## Target minimum direct gap among crystals of space group R3m

Which of 12 crystals of space group R3m has a minimum direct gap of 2.6 eV, within 0.1 eV? The minimum direct gap is calculated with PBEsol0 in VASP, one candidate at a time. All structures were relaxed with r2SCAN before these calculations. The table below gives the known mean atomic mass of each candidate.

| candidate | mean atomic mass (u) |
|---|---|
| BaTiO3 | 46.6 |
| AlB4P4N | 20.8 |
| AlGa3TlP5 | 59.5 |
| AlGa3InP5 | 50.6 |
| AlIn4P5 | 64.1 |
| CdPbTeSe | 131.5 |
| AlGa4P4N | 44.4 |
| MgHgTeSe | 107.9 |
| AlIn4As5 | 86.1 |
| AlIn4Sb5 | 109.5 |
| AlIn4N5 | 55.6 |
| CdHgTeSe | 129.9 |

Among crystals of space group R3m, those with a higher mean atomic mass have mostly had a smaller minimum direct gap in earlier results, and the search uses this as a guide. The search starts with CdPbTeSe, which gives 1.8 eV. Too low. Moving to a lower mean atomic mass, the next candidate is MgHgTeSe (107.9 u), with a result of 1.3 eV. Contrary to expectation, MgHgTeSe gave a result further from the target, so the mean atomic mass is not the sole determinant. The search proceeds. Since the value falls short of the target, a crystal with a lower mean atomic mass is chosen next. This is AlIn4P5, at 64.1 u, which gives 2.3 eV. From a straight line through the last two results, the target corresponds to a mean atomic mass of about 51.0 u. The nearest candidate left is AlGa3InP5, with 50.6 u. It gives 2.6 eV. This lies inside the tolerance, which identifies this crystal as the one sought.